Finding the biaxial strain in the (0001) plane that gives GaBAsP (R3m) a chosen band gap

The biaxial strain in the (0001) plane is adjusted until the band gap of GaBAsP (R3m) lies within 0.02 eV of 0.40 eV. Each run uses PBEsol as implemented in Quantum ESPRESSO. Each calculation must use one of the settings -1.2, 0, +1.2 and +2.4 %. Settings outside this list are not available.

A first calculation is made at 0 %. It yields 0.56 eV. This value is too high. A single run does not show which way to go, so a second run is made at -1.2 %. It gives 0.41 eV. The result meets the target of 0.40 eV within the tolerance. No further run is needed, and the search ends after two runs.